The target is a transverse strain of 0.288 % for NiSi (Pnma), within 0.040 %. The setting to vary is the strain along [010] under uniaxial stress. Each run uses PBE in VASP 6.6.1. The search is limited to the settings -1, -0.5, +0.5 and +1 %.

The first run is at −1 %. It gives 0.426 %. The value so far is too high. We know that a crystal that is stretched in one direction usually shrinks across it. The next setting is therefore +0.5 %. It gives −0.207 %. Draw a straight line through the last two points. It meets the target near −0.67 %. At −0.5 %, the closest setting, we get 0.213 %. The search ends without a match. Neighbouring settings −1 % and −0.5 % bracket the target 0.288 %. Both results lie outside the tolerance. Setting −0.5 % comes closest, with 0.213 %. Interpolating between the two gives about −0.68 %.

The next table gives each run from this solution in sequence.

```
strain (%)  transverse strain (%)
−1                          0.426
0.5                        −0.207
−0.5                        0.213
```